The aim is to locate the biaxial strain in the (001) plane for which MgZnAl4O8 (F-43m) has a density of 4.03 g/cm³, accurate to 0.01 g/cm³, and VASP calculations at the PBEsol level serve this purpose. Because runs can be performed only at 0, +1.2, +2.4 and +3.6 %, the discussion that follows is confined to these settings.

The first run, at 0 %, gives 4.07 g/cm³.
The result so far was too high, and since stretching a crystal usually lowers its density, the next run used +1.2 %, which gave 4.03 g/cm³.
This value is within the tolerance of the target, so no further runs were needed, and the search was complete after two runs.